# Identifying a crystal with a given minimum direct gap among crystals of space group P-3m1

Which of the 13 crystals of space group P-3m1 has a minimum direct gap of 3.522 eV, within 0.100 eV? To answer this, candidates were calculated one after another with PBE in SIESTA 5.4.2. The structures were not relaxed in this step but had already been optimised with r2SCAN.

The following table gives the known mean atomic mass of each candidate.

| candidate | mean atomic mass (u) |
|---|---|
| Ti3SnPb2O9 | 54.7 |
| K2PtC2 | 59.5 |
| Mg2GeO4 | 26.5 |
| Na2PtC2 | 53.0 |
| La2Al3BiO9 | 47.4 |
| La2YAl3O9 | 39.4 |
| Rb2PdC2 | 60.3 |
| ScAl2BiO6 | 40.4 |
| BaSrCd4As4 | 97.4 |
| La2ScAl3O9 | 36.5 |
| YAl2BiO6 | 44.8 |
| LaAl2BiO6 | 49.8 |
| BaCd2P2 | 84.8 |

The selection relied on a trend seen in earlier results for crystals of space group P-3m1, in which a higher mean atomic mass usually accompanies a smaller minimum direct gap.

For the first candidate, ScAl2BiO6, the calculation gave 2.616 eV. To raise the value, a candidate with a lower mean atomic mass was selected. Mg2GeO4, with 26.5 u, gave 3.571 eV. As the value lies within the tolerance, this is the crystal sought, found after two runs.